# Screening crystals of space group Imm2 that contain oxygen for a target density

Calculations with r2SCAN in VASP were made, one candidate at a time, to find which of 14 crystals of space group Imm2 that contain oxygen reached a density of 7.8 g/cm³, within 0.1 g/cm³.

The following table lists the known mean atomic mass of each candidate.

| candidate | mean atomic mass (u) |
|---|---|
| Hg2SiH2O5 | 51.1 |
| Sr2CdWO6 | 56.7 |
| Hf2SiSnO8 | 52.6 |
| HfTi2MoO8 | 41.5 |
| Mg2Co3O5 | 30.5 |
| BaSrRu2O6 | 52.3 |
| HfSi2SnO8 | 40.1 |
| ZrHfTi2O8 | 41.1 |
| NaLaHf2O6 | 61.5 |
| Zn3Cu2O5 | 40.3 |
| Ti2SiSnO8 | 30.9 |
| Cd3Cu4O7 | 50.2 |
| Zr2SiSnO8 | 38.1 |
| NaNO2 | 17.2 |

Among crystals of space group Imm2 that contain oxygen, earlier results had shown that a higher mean atomic mass was mostly accompanied by a higher density. I used this to choose the next candidate.

Starting with Cd3Cu4O7, the density was found to be 7.2 g/cm³. This was too low, so a crystal with a higher mean atomic mass was tried next: Sr2CdWO6, with a mean atomic mass of 56.7 u. It gave 6.7 g/cm³. The calculation for Sr2CdWO6 did not follow the rule of thumb and led away from the target, so the mean atomic mass was not the only factor. Further candidates were then tried. As the result lay below the target, NaLaHf2O6 was taken next for its higher mean atomic mass of 61.5 u, and it gave 7.8 g/cm³. It was thus the crystal the search had aimed at, and no further candidates were examined.